At which pressure does the phonon-limited electron mobility at 300 K of BP (zinc blende) reach 1332 cm²/(V s), within 10 cm²/(V s)? We answer this with PBEsol calculations in Quantum ESPRESSO 7.5. Mobilities combine HSE06 bands (VASP) with GGA electron–phonon couplings (Quantum ESPRESSO). The workflow accepts only 0, 5, 10 and 20 GPa as settings, so the answer has to come from this list.

The first run, at 0 GPa, gives 1386 cm²/(V s). We begin at the edge of the range and get a value that is too high. This leaves one direction open, so we continue with 10 GPa and obtain 1260 cm²/(V s). From the last two runs, a linear estimate gives about 4.3 GPa. The nearest setting we can use is 5 GPa, and it gives 1335 cm²/(V s). That is within the tolerance, so no further runs are needed.